This search looks for the share of Zr replaced by Y that brings the lattice parameter c of ZrO2 (C2/m) to 7.101 Å, within 0.002 Å, using PBE in VASP. Runs are possible only at 0, 8.33, 12.5 and 25 %.

Starting at 8.33 %: 7.111 Å. The result lies above the target, so a second run at 12.5 % is needed to find the direction. It gives 7.127 Å. Reversing direction, the run at 0 % gives 7.101 Å. The search ends with this run, as the result lies within the tolerance.